Among 17 copper-doped crystals, which one reaches a substitution energy of 0.899 eV within 0.200 eV? r2SCAN calculations in the unnamed plane-wave code test one candidate at a time. The following table lists the distance to the site's neighbours for every candidate, taken from earlier calculations.

```
candidate   crystal structure                      defect  mean distance to neighbours (Å)
Pt5Rh                  P4/mmm  Cu-doped, cell of 54 atoms                             2.72
TiAg                   P4/nmm  Cu-doped, cell of 32 atoms                             2.87
ZrAg5                  P4/mmm  Cu-doped, cell of 24 atoms                             2.92
MgTa2O6              P4_2/mnm  Cu-doped, cell of 36 atoms                             2.10
Mg3ZnO4                 Pm-3m  Cu-doped, cell of 32 atoms                             2.13
MgSc                CsCl type  Cu-doped, cell of 32 atoms                             2.93
SiC                      P3m1  Cu-doped, cell of 70 atoms                             2.01
NiB                      Cmcm  Cu-doped, cell of 24 atoms                             2.20
NbCr2             cubic Laves  Cu-doped, cell of 24 atoms                             2.50
TaBe2             cubic Laves  Cu-doped, cell of 24 atoms                             2.71
Ag3Au                  I4/mmm  Cu-doped, cell of 32 atoms                             2.85
MgZn3Hg2S6                 Cm  Cu-doped, cell of 24 atoms                             2.29
CdTe                 wurtzite  Cu-doped, cell of 36 atoms                             2.60
Pd2Si                   P-62m  Cu-doped, cell of 27 atoms                             2.44
NaZnAs                 P4/nmm  Cu-doped, cell of 24 atoms                             2.55
HgTe              zinc blende  Cu-doped, cell of 32 atoms                             2.58
GaNi                CsCl type  Cu-doped, cell of 32 atoms                             2.53
```

Earlier results for copper-doped crystals show that those with a larger distance to the site's neighbours mostly have a lower substitution energy. This guides the choice among the candidates.

For the first candidate, Cu-doped MgSc, the substitution energy comes out as -0.071 eV.

The value is too low. With a smaller distance to the site's neighbours of 2.72 Å, Cu-doped Pt5Rh is next and gives -0.320 eV.

The rule of thumb fails for Cu-doped Pt5Rh, whose result moved away from the target. The distance to the site's neighbours does not settle the matter alone. Since the value lies below the target, Cu-doped GaNi is chosen next for its smaller distance to the site's neighbours of 2.53 Å. It yields 0.698 eV.

A linear estimate from the last two results points to a distance to the site's neighbours of about 2.49 Å. The closest remaining candidate is Cu-doped NbCr2, at 2.50 Å, which gives 0.368 eV.

For Cu-doped NbCr2, the result moved the wrong way. The distance to the site's neighbours is therefore not the only guide. To raise the result, a crystal with a smaller distance to the site's neighbours is taken: Cu-doped Pd2Si (2.44 Å). Its result is 0.882 eV.

This crystal meets the target of 0.899 eV within the tolerance and is the one that was looked for.